We have 11 crystals that contain niobium. We look for one with a bulk modulus of 171.3 GPa, within 6.0 GPa. Each candidate is calculated separately with PET-OMat-S, using UPET. Start with what is known. Earlier calculations give the following formation energies for the candidates.

```
candidate            formation energy (eV/atom)
ZrNb2Mo3N6 (P3m1)                         −0.70
TiNb3N4 (Pmm2)                            −1.23
HfNb2CrC4 (R3m)                           −0.44
Ta2NbSiC2 (I4mm)                          −0.32
TaNbCo12Mo2 (P-6m2)                       −0.14
Nb2Cu (P4/mmm)                             0.64
TaNbWSi6 (I4mm)                           −0.39
TaNb3C4 (Pm-3m)                           −0.55
NbAl6W (Cmmm)                             −0.28
NbW3CN3 (P3m1)                            −0.40
Hf2TaNb2CN4 (Cm)                          −1.23
```

Earlier results for crystals that contain niobium show that those with a higher formation energy mostly have a lower bulk modulus. We use this to choose the next candidate.

Start with NbW3CN3. Its bulk modulus is 343.9 GPa. The value exceeds the target. Next is Nb2Cu, with a higher formation energy, namely 0.64 eV/atom. The calculation gives 144.6 GPa. The value falls short of the target. Next is TaNbCo12Mo2, with a lower formation energy, namely −0.14 eV/atom. The calculation gives 227.0 GPa. Summary of the search. Lower bound on the formation energy: −0.14 eV/atom. Upper bound: 0.64 eV/atom. Both bounds follow from the results so far and the search rule. Untried candidates in this range: none. Closest result: Nb2Cu, with 144.6 GPa.